## The pressure at which Cu (fcc) reaches a target density

The density of Cu (fcc) is calculated at several values of pressure with PBE in the unnamed code, until it reaches 8.84 g/cm³ to within 0.02 g/cm³. The settings open to calculation are limited to -2, -1, 0, 0.9, 2.1, 4.5, 9, 15, 22.5 and 30 GPa.

The search begins at 4.5 GPa, which gives 9.09 g/cm³.

At this stage the result is too high. It is known that pressure raises the density, so the search moved to −1 GPa, which gave 8.76 g/cm³.

A linear estimate from the last two runs puts the target at roughly 0.33 GPa. The closest setting available is 0 GPa, and it gives 8.83 g/cm³.

This meets the target within the tolerance, so the search is complete after three runs.

The table below gives every run, in chronological order.

| pressure (GPa) | density (g/cm³) |
|---|---|
| 4.5 | 9.09 |
| −1 | 8.76 |
| 0 | 8.83 |